The question is which of 10 films that contain aluminium has an ionisation energy of 5.65 eV, within 0.07 eV. I calculate the ionisation energy for one candidate at a time with PBEsol in VASP. From earlier calculations I already have the band gap for every candidate:

| candidate | crystal structure | film | band gap (eV) |
|---|---|---|---|
| CaAlAs(11-20) | P3m1 | 5.9 Å | 0.3 |
| AlBP2(11-20) | P3m1 | 7.0 Å | 1.1 |
| SrCaAl4Si4(11-20) | – | 8 Å, Sr at the surface | 0.2 |
| AlGa2P3(11-20) | P3m1 | 5.8 Å | 0.4 |
| AlAgS2(110) | I-42d | 4.0 Å | 2.7 |
| CaAl2Si2(11-20) | P-3m1 | 8.3 Å | 0.3 |
| GaAlAs2(100) | Pmn2_1 | 8.0 Å | 1.0 |
| GaAlN2(100) | P-4m2 | 11.0 Å | 2.0 |
| AlInAsP(010) | Pm | 10.2 Å | 0.8 |
| Al3AsP2(100) | Imm2 | 7.8 Å | 1.2 |

Among films that contain aluminium, a larger band gap has mostly gone with a higher ionisation energy in earlier results. I let this guide my choice. My first calculation is for AlAgS2(110). It gives 6.33 eV. With the result above the target, I go to a smaller band gap and calculate GaAlN2(100) (2.0 eV). It gives 5.68 eV. The result is close enough to 5.65 eV, so this crystal is my answer.